At which strain along [0001] under uniaxial stress does the uniaxial stress of Ga2In2SbAs3 (R3m) reach 0.7 GPa, within 0.2 GPa? Calculations with PBEsol in VASP answer this. Runs could be performed at -1.5, -0.75, +0.75 and +1.5 % and at no other settings.

The first run, at +1.5 %, gives 1.5 GPa. Here the value was too high, and more stretching needs more tensile stress. The next setting chosen on that basis was +0.75 %, giving 0.8 GPa. Since this is within the tolerance of the target value, the search was complete after two runs.